Among 15 crystals that contain titanium, one with a volume per atom of 13.92 Å³ to within 0.20 Å³ is sought. Candidates are calculated one after another, using PET-OMAD-S in UPET. For each candidate, the mean atomic mass is known in advance. The values are as follows.

| candidate | structure | mean atomic mass (u) |
|---|---|---|
| TiSi2 | Immm | 34.68 |
| TiPbTeO2 | I4mm | 82.93 |
| HfTiSi4 | F222 | 56.45 |
| BaSrTi2O6 | Pmm2 | 41.67 |
| Ba2TiSnO6 | P4mm | 53.72 |
| ZrTi3Ge2 | I4mm | 63.35 |
| TiV4RuW2O20 | Pm | 37.16 |
| TiTaVC2 | R3m | 60.76 |
| TiSi2 | I4/mmm | 34.68 |
| Ti3SiGe2 | P6_3/mmc | 52.82 |
| Zr2TiMoSi8 | Amm2 | 45.91 |
| Ti2TaW3 | P3m1 | 138.03 |
| Ti6GaSiB | P-6 | 43.98 |
| Ti2W | I4/mmm | 93.19 |
| Ti2CN | P4/mmm | 30.44 |

Among crystals that contain titanium, a higher mean atomic mass has in earlier results mostly gone with a larger volume per atom, and the choice is made accordingly. Starting with Ti2CN, the calculated volume per atom is 9.55 Å³. This is below the target, so a crystal with a higher mean atomic mass is taken next: Ti2W, with a mean atomic mass of 93.19 u. It gives 16.05 Å³. A straight line through the last two results places the target at a mean atomic mass of about 72.63 u. Of the remaining candidates, ZrTi3Ge2 comes closest, at 63.35 u, and gives 16.75 Å³. The result for ZrTi3Ge2 moved away from the target, contrary to the rule of thumb, so the mean atomic mass alone does not determine the outcome. The search continues. With the value too high, the next choice is TiSi2 (Immm), whose mean atomic mass of 34.68 u is lower. The calculation gives 13.80 Å³. This lies within the tolerance, which identifies this crystal as the one sought.